### Finding the thickness of a film with (11-20) faces that gives MgZnO2 (R3m) a target minimum direct gap

This workflow searches for the thickness of a film with (11-20) faces that brings the minimum direct gap of MgZnO2 (R3m) to 2.65 eV (tolerance 0.01 eV). Each run is an r2SCAN calculation in VASP 6.6.1. Before these calculations, all structures had been relaxed with PBE. The workflow supports runs at the following settings only: 4.9, 6.5, 8.2 and 9.8 Å.

The search begins with a run at 6.5 Å. The result is 2.57 eV. The result falls short of the target. To establish the direction, a further run is made at 4.9 Å, returning 2.65 eV. The result is close enough to 2.65 eV, and the search stops here after two runs.